## Finding the biaxial strain in the (001) plane that gives MnAl (P4/mmm) a chosen maximum atomic spin moment

In this part I wanted to find out at which biaxial strain in the (001) plane the maximum atomic spin moment of MnAl (P4/mmm) reaches 1.66 μB, within 0.01 μB. To answer this I ran calculations with PBEsol in VASP 6.6.1. My calculations are limited to the settings -1.2, 0, +1.2 and +2.4 %.

My first run, at −1.2 %, gave 1.58 μB.

I began with the extreme setting, but the value it gave was too low. All remaining settings lay on one side of it. With 0 % I obtained 1.62 μB.

Using the last two runs for a linear estimate, I expected the target at roughly +1.2 %. At +1.2 %, the closest setting I had, the result was 1.66 μB.

Since this lies within the tolerance, I took it as the final result and stopped.